Among 10 crystals of space group R3m that contain phosphorus, a crystal is sought whose lattice parameter a is 4.089 Å, within 0.030 Å. Each candidate is calculated in turn with LAK, using VASP.

Each candidate's mean atomic mass is known beforehand and given in the table.

```
candidate	mean atomic mass (u)
HfZnP2	76
InBP2	47
In2SbP	96
In4SbAsP2	90
HgRuP2	91
B2SbP	44
SnPbSbP	120
In2AsP	84
Al2AsP	40
MgSiAsP	40
```

For crystals of space group R3m that contain phosphorus, previous results indicate that the lattice parameter a is mostly larger where the mean atomic mass is higher. Candidates are chosen accordingly.

1. For the first candidate, MgSiAsP, the lattice parameter a is found to be 3.963 Å.
2. As the value is below the target, InBP2 is tried next, having a higher mean atomic mass (47 u). It yields 3.718 Å.
3. The result for InBP2 does not follow the rule of thumb and lies further from the target. Factors other than the mean atomic mass must matter, so the search is continued. Since the result is too low, HfZnP2 is chosen next for its higher mean atomic mass of 76 u. The result is 4.095 Å.

This crystal fulfils the requirement. No further candidates are examined.